There are 14 crystals of space group R32 that contain oxygen to choose from. We want one with a mean nearest-neighbour distance of 1.998 Å, give or take 0.010 Å. We calculate one candidate at a time with SevenNet-l3i5 in SevenNet.

We already know the mean atomic mass for all candidates. The table shows these values.

| candidate | mean atomic mass (u) |
|---|---|
| YAlO3 | 32.8 |
| RbHg2BO3F2 | 64.8 |
| CoSnO3 | 45.1 |
| LaYO3 | 55.2 |
| ScGaO3 | 32.5 |
| BaTiAl2O6 | 33.5 |
| ScBiO3 | 60.4 |
| BaHfTi2O6 | 50.8 |
| AlGaO3 | 28.9 |
| ZrTi2PbO6 | 49.0 |
| BaAl2SnO6 | 40.6 |
| CdPbO3 | 73.5 |
| LaSc3B4O12 | 25.5 |
| TiAl2PbO6 | 40.5 |

The choice was guided by earlier results for crystals of space group R32 that contain oxygen. In that group, those with a higher mean atomic mass mostly have a larger mean nearest-neighbour distance.

The first candidate is TiAl2PbO6. Its mean nearest-neighbour distance comes out as 1.926 Å. This is too low. So we pick a crystal with a higher mean atomic mass: CoSnO3, with 45.1 u. It gives 2.073 Å. A linear estimate from the last two results gives a mean atomic mass of about 42.8 u. BaAl2SnO6 is the closest of the remaining candidates, with 40.6 u. It gives 2.023 Å. After three runs, the search did not find the wanted crystal. Its mean atomic mass should lie between 40.5 u and 40.6 u, given the search rule and the results so far. We have no untried candidate with a mean atomic mass in that range. Of the crystals we tried, BaAl2SnO6 came closest, with 2.023 Å.